# Biaxial strain in the (0001) plane as a means of fixing the strain normal to the plane of Al5GaAs3P3 (P3m1)

For Al5GaAs3P3 (P3m1), the biaxial strain in the (0001) plane is sought that gives a strain normal to the plane of −0.42 %, with a tolerance of 0.10 %. All runs use LDA in CP2K 2026.2. No setting other than -2, -1, +1 and +2 % can be used in the runs.

The first run is made at −2 % and gives 1.04 %. At this stage the result is too high, and a crystal that is stretched in a plane usually gets thinner across it. Setting −1 % is therefore run next. It gives 0.51 %. Drawing a straight line through the two latest results puts the target near +0.8 %, so the next run is at +1 %. It gives −0.49 %. The result agrees with the target of −0.42 % to within the tolerance, so the search is complete after three runs.